For AlInAsP (R3m), the share of Al replaced by Ga was sought at which the band gap equals 0.751 eV, within 0.040 eV. The answer was obtained from PBEsol calculations in the unnamed plane-wave code. Calculations are restricted to the settings 0, 33.3, 66.7 and 100 %, and no others can be run.

At 66.7 %, the first run gave 0.203 eV.

Too low a value was obtained, and one run does not show which way to go. A second run at 33.3 % gave 0.489 eV.

The last two runs, joined by a straight line, reach the target at about 3 %. The run at 0 %, the nearest available setting, gave 0.755 eV.

The target of 0.751 eV is met within the tolerance, so no further runs were needed.

The table below gives every run mentioned above, in the sequence in which it was carried out.

| share replaced (%) | band gap (eV) |
|---|---|
| 66.7 | 0.203 |
| 33.3 | 0.489 |
| 0 | 0.755 |